### Screening crystals that contain sulfur by minimum direct gap

The aim is to identify, among 15 crystals that contain sulfur, a crystal with a minimum direct gap of 4.98 eV within 0.10 eV, calculating the minimum direct gap of one candidate after another with HSE06 in VASP 6.6.1. Atomic positions and cells were taken from a prior relaxation with PBEsol. For each candidate, the table gives the mean atomic mass, which is known in advance.

<table>
<tr><th>candidate</th><th>structure</th><th>mean atomic mass (u)</th></tr>
<tr><td>Mg5SeS4</td><td>R3m</td><td>32.9</td></tr>
<tr><td>Pb3SeS2</td><td>P2/m</td><td>127.4</td></tr>
<tr><td>Zn2Cd2Te2SeS</td><td>P3m1</td><td>90.2</td></tr>
<tr><td>SnS2</td><td>I-42d</td><td>60.9</td></tr>
<tr><td>AgBiS2</td><td>R-3m</td><td>95.2</td></tr>
<tr><td>Cd3Hg2S5</td><td>I-4m2</td><td>89.9</td></tr>
<tr><td>In2Ag2Te3S</td><td>C2</td><td>107.5</td></tr>
<tr><td>MgS</td><td>rock salt</td><td>28.2</td></tr>
<tr><td>MgCd2Se2S</td><td>Cmc2_1</td><td>73.2</td></tr>
<tr><td>Mg3Hg2SeS4</td><td>R3m</td><td>68.1</td></tr>
<tr><td>MgTiBi2S6</td><td>R3</td><td>68.2</td></tr>
<tr><td>ZnCd5SeS5</td><td>P2</td><td>72.2</td></tr>
<tr><td>Cu2S</td><td>Pn-3m</td><td>53.1</td></tr>
<tr><td>CdS</td><td>zinc blende</td><td>72.2</td></tr>
<tr><td>TiSO</td><td>P2_13</td><td>32.0</td></tr>
</table>

Among crystals that contain sulfur, a higher mean atomic mass has generally gone together with a smaller minimum direct gap in earlier results, which helps to decide which candidate to try. The search opens with MgTiBi2S6, for which the result is 1.63 eV. The value is too low, which points to a lower mean atomic mass. The next choice, MgS at 28.2 u, yields 4.93 eV. With this the result falls inside the tolerance, which identifies the crystal that was looked for.